Sought: the thickness of a hydrogen-capped film with (11-20) faces at which Si (P6_3/mmc) has a band gap of 3.01 eV, within 0.09 eV. Calculated with PBE in GPAW. The structures used here were relaxed with PBEsol in advance. The settings open to calculation are 3.8, 5.7, 7.7 and 9.6 Å, and no others.

The search starts at 7.7 Å, with a result of 1.69 eV. Too low. With one run the direction is unknown, so a second run is made at 3.8 Å: 3.07 eV. That is close enough to the target, so the search stops here.